Among 12 crystals of three elements, a crystal with a formation energy of −1.929 eV/atom, within 0.070 eV/atom, is sought. Calculations with r2SCAN in the unnamed plane-wave code are carried out for one candidate after another. The mean atomic mass of each candidate is already known and is listed below.

| candidate | structure | mean atomic mass (u) |
|---|---|---|
| PdRuGe | half-Heusler | 93.4 |
| TaNbAg2 | P4/mmm | 122.4 |
| HfMoSi4 | P4/mmm | 64.5 |
| Al2CuIr | P4/mmm | 77.4 |
| Ge3Se5O | P1 | 69.9 |
| LiYS2 | I-42d | 40.0 |
| VWC | I-4m2 | 82.3 |
| Pt8Si7Ge | Pm | 114.4 |
| ReWO6 | Pmma | 58.3 |
| Cs3As5O9 | P31m | 54.0 |
| GaInS3 | C2/m | 56.1 |
| LaRh2Ge2 | I4/mmm | 98.0 |

Earlier results for crystals of three elements show that those with a higher mean atomic mass mostly have a higher formation energy. This was used to guide the choice of candidates. The calculation for the first candidate, Al2CuIr, yields −0.636 eV/atom. Since the value is too high, a candidate with a lower mean atomic mass is chosen. LiYS2 (40.0 u) gives −1.915 eV/atom. The target of −1.929 eV/atom is matched within the tolerance by this crystal, and the search was closed after two runs.